Pressure needed to reach a target volume per atom for CoAgO2 (P4/mmm)

For CoAgO2 (P4/mmm), runs with PBE in VASP search for the pressure that brings the volume per atom to 11.132 Å³, within 0.060 Å³. Runs are possible only at 0, 4, 8 and 16 GPa.

Starting at 0 GPa yields 11.506 Å³. The value so far is too high. Since pressure lowers the volume per atom, the next run moves to 4 GPa, which gives 11.104 Å³. This falls within the tolerance, so the search for 11.132 Å³ ends with two runs. For exactly 11.132 Å³, interpolation gives about 3.72 GPa.